Task: find the pressure at which the lattice parameter a of Te (Pm-3m) reaches 3.0909 Å, within 0.0030 Å. Calculations with PBEsol in VASP 6.6.1. Runs are available only at 0, 1, 2 and 4 GPa.

Start at 0 GPa. Result: 3.1530 Å. Because pressure usually shortens the lattice parameters, a value that is too high calls for a step toward 2 GPa. Run at 2 GPa: 3.1202 Å. A line through the last two results gives about 3.8 GPa. Nearest setting is 4 GPa, result 3.0917 Å. This is within the tolerance around the target of 3.0909 Å, so the search ends here after three runs.